We screen 10 crystals of three elements for a band gap of 3.1 eV, allowing 0.2 eV, with sequential revTPSS calculations in VASP. The geometries stem from an earlier relaxation at the r2SCAN+rVV10 level. For every candidate, the mean atomic mass is already known and appears in the table below.

| candidate | structure | mean atomic mass (u) |
|---|---|---|
| CdGeSe2 | P-6m2 | 85.75 |
| AlB2N3 | C2/m | 15.10 |
| MnH2O2 | P-3m1 | 17.79 |
| Pb2SeS | P4/nmm | 131.36 |
| CdH2O2 | P-3m1 | 29.28 |
| MgH2O2 | P-3m1 | 11.66 |
| GeSb2S4 | I-4m2 | 63.48 |
| SnPbO2 | Pmma | 89.48 |
| CaH2O2 | P-3m1 | 14.82 |
| Ge2Sb2Se5 | P3m1 | 87.07 |

The choice of candidates follows a trend seen in earlier results for crystals of three elements. In these, a higher mean atomic mass usually comes with a smaller band gap.

1. CaH2O2 comes first, with a calculated band gap of 4.5 eV.
2. The value exceeds the target. We therefore choose CdH2O2, whose mean atomic mass is higher at 29.28 u, and obtain 1.7 eV.
3. A linear estimate from the last two results places the target near a mean atomic mass of 22.05 u. The nearest remaining candidate, MnH2O2 with 17.79 u, yields 0.5 eV.
4. MnH2O2 departs from the expected trend and moves the value away from the target. Other factors than the mean atomic mass play a role, and the search continues. A lower mean atomic mass should raise the result, so we calculate AlB2N3, with 15.10 u, and find 3.0 eV.

With this result inside the tolerance, the search identifies this crystal and concludes after four runs.